## Finding a crystal with a given band gap among crystals that contain caesium

Target band gap 7.697 eV, tolerance 0.200 eV, among 11 crystals that contain caesium. Calculations one candidate at a time, G0W0@PBE in VASP. Geometries come from an earlier relaxation with r2SCAN. The mean atomic mass is already known for each candidate:

```
candidate                   mean atomic mass (u)
CsF (rock salt)                               76
CsRbNaYCl6 (F-43m)                            54
CsAuSe (Cmcm)                                136
CsSnBr3 (cubic perovskite)                    98
CsCl (rock salt)                              84
Cs2PtC2 (P-3m1)                               97
CsPbI3 (cubic perovskite)                    144
CsPbBrCl2 (P4/mmm)                            98
Cs2PtCl6 (Fm-3m)                              75
CsBr (rock salt)                             106
Cs2ZrCl6 (Fm-3m)                              63
```

The choice of candidate relies on earlier results for crystals that contain caesium, in which a higher mean atomic mass mostly came with a smaller band gap.

1. First candidate: CsPbBrCl2, with a band gap of 2.896 eV.
2. Being below the target, this result points to a crystal with a lower mean atomic mass. CsRbNaYCl6, whose mean atomic mass is 54 u, gives 7.689 eV.

That matches the target within tolerance. The search ends with this crystal.